You wanted to know at which biaxial strain in the (0001) plane MoSnS4 (P-6m2) has a strain normal to the plane of 0.5 %, to within 0.1 %. I ran vdW-DF-C09 in SIESTA at several settings to find out. The setup allows runs at -2.4, -1.2, +1.2 and +2.4 %, but not at any other setting.

First I tried +1.2 % and got -0.6 %. With the current value too low, and given that a crystal that is stretched in a plane usually gets thinner across it, the sensible next step was -2.4 %. It produced 1.2 %. The last two runs, joined by a straight line, point to roughly -1.0 %. I used -1.2 %, the closest available, and it gave 0.5 %. Since that falls inside the tolerance, no further runs were needed. In total it took three runs.